Volume per atom of Co3Rh (P-6m2) and the share of Co replaced by Ru required for a given value

The volume per atom of Co3Rh (P-6m2) is to be brought to 13.616 Å³, within 0.100 Å³, by adjusting the share of Co replaced by Ru. Each run is a SevenNet-0 calculation in SevenNet 0.13.0. Runs can be performed only at 0, 22.2, 55.6, 77.8 and 100 %.

The search begins at 22.2 %, which gives 12.304 Å³.

The result lies below the target. To learn which way to go, a second calculation is made at 55.6 %, giving 13.103 Å³.

A straight line through the last two runs reaches the target at about 77 %. The nearest available setting, 77.8 %, gives 13.625 Å³.

That result lies within the tolerance, and the search is complete.